### The pressure at which NiPtSi2 (Pmc2_1) reaches a given lattice parameter a

Let us ask at what pressure the lattice parameter a of NiPtSi2 (Pmc2_1) equals 3.46 Å, allowing a tolerance of 0.01 Å. The answer comes from calculations with optB86b-vdW, made in VASP. Only a discrete set of settings can be examined here, namely 0, 5, 10 and 15 GPa.

Starting at 10 GPa, we find 3.40 Å. It helps here to recall that pressure usually shortens the lattice parameters. The value obtained so far is too low, so the next run uses 5 GPa, on the side this indicates, and yields 3.43 Å.

A linear estimate from the last two runs places the target near 0.0 GPa. We take the nearest available setting, 0 GPa, and obtain 3.46 Å. This lies within the tolerance of the target, so the search ends after three runs.

For reference, the runs are gathered below in the sequence in which they were performed.

| pressure (GPa) | a (Å) |
|---|---|
| 10 | 3.40 |
| 5 | 3.43 |
| 0 | 3.46 |